Here the question was which of 11 crystals of space group Pm reaches a formation energy of −0.2719 eV/atom, to within 0.0400 eV/atom. The candidates were done one after another with PBEsol in VASP.

The table below gives the mean atomic mass of each candidate, which was known in advance.

| candidate | mean atomic mass (u) |
|---|---|
| Mg3ZnSe2S2 | 45.0 |
| Ti2CoPdSi4 | 46.7 |
| Zn6WTeN8 | 51.0 |
| Co3CuAg2Ir6 | 134.1 |
| VMnSb2Br2 | 84.9 |
| Al2GaInS6 | 43.1 |
| V3CoNi3Si | 52.0 |
| Ge5SnSe6 | 79.6 |
| ZrSi2GeO8 | 29.0 |
| GeSnTe2 | 111.6 |
| TaWTe3S | 129.9 |

The choice is guided by earlier results for crystals of space group Pm: in those, a higher mean atomic mass mostly came with a higher formation energy.

Starting with GeSnTe2, the calculated formation energy is −0.1798 eV/atom. The value is too high. Going to a lower mean atomic mass leads to VMnSb2Br2 at 84.9 u, which gives −0.2242 eV/atom. The last two results, joined by a straight line, reach the target at a mean atomic mass near 56.2 u. V3CoNi3Si is the nearest remaining candidate, at 52.0 u, and comes out at −0.2708 eV/atom. This is close enough to the target of −0.2719 eV/atom, so the search ends here, after three runs.